**Finding the pressure that gives W3MoS8 (P-6m2) a chosen band gap**

Goal: find the pressure at which the band gap of W3MoS8 (P-6m2) equals 1.14 eV to within 0.02 eV. Method: GFN1-xTB calculations in tblite. For this question, the set of allowed settings is fixed: 0, 1.5, 3 and 6 GPa.

The first run, at 0 GPa, gives 0.81 eV. The result of the first run, made at the edge of the range of settings, was below the target. This leaves settings on one side only. Of these, 3 GPa is run next, with the result 1.02 eV. A linear estimate from the last two runs puts the target near 4.7 GPa. We use the closest available setting, 6 GPa. It gives 1.14 eV. The value is close enough to the target of 1.14 eV, so no further run is needed.